**Tuning the mean nearest-neighbour distance of PtSn3P2 (P1) by biaxial strain in the (001) plane**

For PtSn3P2 (P1), the question was at which biaxial strain in the (001) plane its mean nearest-neighbour distance would equal 2.480 Å, to within 0.001 Å. Runs with PBEsol in the unnamed plane-wave code were made to answer it. Only the settings -2.4, -1.6, -0.8 and 0 % were available for the runs.

A first run was made at 0 % and gave 2.498 Å. The value so far was too high. Since stretching a crystal usually moves its atoms apart, the next run used -0.8 %, which gave 2.489 Å. Drawing a straight line through the last two results placed the target near -1.60 %. The closest setting available was -1.6 %, and it gave 2.480 Å. Since this fell within the tolerance, the search stopped after three runs.